The target is a volume per atom of 14.06 Å³ for Sr2TiO4 (I4/mmm), with a tolerance of 0.02 Å³. We vary the strain along [110] under uniaxial stress and compute each setting with PET-OMat-S in UPET. Runs are possible only at 0, +1.5, +3 and +4.5 %, and the search therefore stays within this set.

At 0 %, the first calculation yields 13.95 Å³. So far the value is too low. We know that stretching a crystal usually gives it more volume. The next run therefore uses +3 % and returns 14.17 Å³. A linear estimate from the last two runs places the target near +1.5 %. We run at +1.5 %, the closest setting available, and obtain 14.06 Å³. The target is met at +1.5 %, with 14.06 Å³. In total we use three runs.